## A screen of crystals that contain copper for a chosen effective electron mass

The aim is to find, among 13 crystals that contain copper, a crystal with an effective electron mass of 0.502 mₑ, accepted within 0.020 mₑ. Each candidate is calculated separately with PBE, using VASP 6.6.1. The calculations start from structures that were relaxed earlier with PBEsol.

The following table gives the band gap of the candidates, as obtained in earlier calculations.

| candidate | structure | band gap (eV) |
|---|---|---|
| AlInCu2O4 | C2/m | 1.005 |
| RbTiCuN2 | P-4m2 | 0.906 |
| InCu7O4 | C2/m | 0.329 |
| LiCuBrCl | P3m1 | 1.389 |
| Rb2CuBiCl6 | P-3m1 | 2.009 |
| AlInCu2O4 | R-3m | 0.778 |
| Rb2CuAsCl6 | P-3m1 | 1.478 |
| LiIn2CuTe4 | I-4 | 0.715 |
| GaIn2Cu3O6 | C2/m | 0.549 |
| ScIn2Cu3O6 | C2/m | 1.075 |
| ZrZn2Cu4GeS8 | Amm2 | 0.569 |
| Cu4SeO | P-43m | 1.163 |
| Tl3Cu5O4 | C2 | 0.842 |

In earlier results for crystals that contain copper, the effective electron mass mostly rises with the band gap, so that a larger band gap goes with a larger effective electron mass. The candidates are chosen accordingly.

The first candidate is ZrZn2Cu4GeS8, with a calculated effective electron mass of 0.188 mₑ.

Because the value is too low, the search turns to Cu4SeO, which has a larger band gap (1.163 eV). The calculation gives 0.507 mₑ.

The search is complete after two runs, because this crystal matches the target within the tolerance.